Among 8 films with (001) faces that contain silicon, we look for a crystal whose ionisation energy equals 4.37 eV within 0.10 eV. Each candidate is calculated in turn with r2SCAN in GPAW.

Earlier calculations report the band gap of all candidates, and the table below summarises these values.

| candidate | crystal structure | film | band gap (eV) |
|---|---|---|---|
| SiGe2(001) | C2/c | 9.7 Å, H-capped | 1.2 |
| Si(001) | Ia-3 | 13.3 Å, H-capped | 0.3 |
| AlSiP3(001) | Pnma | 12.1 Å | 0.7 |
| SiGeO4(001) | P2/c | 7.0 Å | 3.6 |
| SiO2(001) | C2/c | 3.4 Å | 5.7 |
| SiSn(001) | Pmma | 18.3 Å, H-capped | 0.3 |
| Al2Si2O7(001) | C2/c | 4.4 Å | 4.5 |
| Si3Sn(001) | Cmcm | 8.0 Å, H-capped | 1.4 |

Among films with (001) faces that contain silicon, a larger band gap mostly goes with a higher ionisation energy in earlier results. We use this trend to choose the next candidate. For AlSiP3(001), the first candidate, we obtain an ionisation energy of 5.33 eV. Being above the target, this points to a crystal with a smaller band gap, and Si(001), at 0.3 eV, yields 4.36 eV. This crystal meets the requirement, and no further candidates need checking.